The aim was to find, among 10 crystals that contain hafnium, one whose maximum zone-centre phonon frequency without LO shift is 779.4 cm⁻¹ to within 20.0 cm⁻¹, calculating candidates one after another with PBEsol in GPAW 26.7.0. For each candidate the mean nearest-neighbour distance is already known from earlier calculations:

| candidate | structure | mean nearest-neighbour distance (Å) |
|---|---|---|
| HfSnN2F2 | P-4m2 | 2.12 |
| Sr2HfSnO6 | C2/m | 2.15 |
| Hf2GeSnO8 | Cmm2 | 1.98 |
| ZrHfS4 | P-4m2 | 2.53 |
| ZrHfCN | P4/mmm | 2.29 |
| HfMoAs4 | Cm | 2.60 |
| HfNiPb | half-Heusler | 2.65 |
| ZrHfSiB | P4/mmm | 2.55 |
| HfSi | rock salt | 2.65 |
| HfTaN2 | P-6m2 | 2.21 |

The choice is guided by earlier results for crystals that contain hafnium, in which a larger mean nearest-neighbour distance mostly came with a lower maximum zone-centre phonon frequency without LO shift.

We started with ZrHfS4, which gives 377.0 cm⁻¹. The result is under the target, so the next choice was Hf2GeSnO8, with its smaller mean nearest-neighbour distance of 1.98 Å. It gives 791.3 cm⁻¹. That is close enough to the target, 779.4 cm⁻¹, and the search ends with this crystal after two runs.